The question is which of 9 crystals of space group P4_2/nmc that contain oxygen has a lattice parameter c of 4.7081 Å, within 0.0300 Å. We calculate the lattice parameter c with MACE-MPA-0 in MACE, one candidate at a time. Below is the mean atomic mass of each candidate, which is available before any of the new calculations.

```
candidate  mean atomic mass (u)
Li6HgO4                   27.84
TiO2                      26.62
Li6ZnO4                   15.55
NaClO4                    20.41
Li6CdO4                   19.82
ZrO2                      41.07
SnO2                      50.24
HfO2                      70.16
Li6CoO4                   14.96
```

Within crystals of space group P4_2/nmc that contain oxygen, earlier results link a higher mean atomic mass to a larger lattice parameter c in most cases. This relation shapes the choice of candidates.

1. The first candidate is NaClO4, and its lattice parameter c comes out as 6.2743 Å.
2. The target lies lower, so we went to a crystal with a lower mean atomic mass: Li6CoO4, at 14.96 u, which gives 4.6921 Å.

The result lies close enough to 4.7081 Å, which makes this crystal the one we wanted. The search ended after two runs.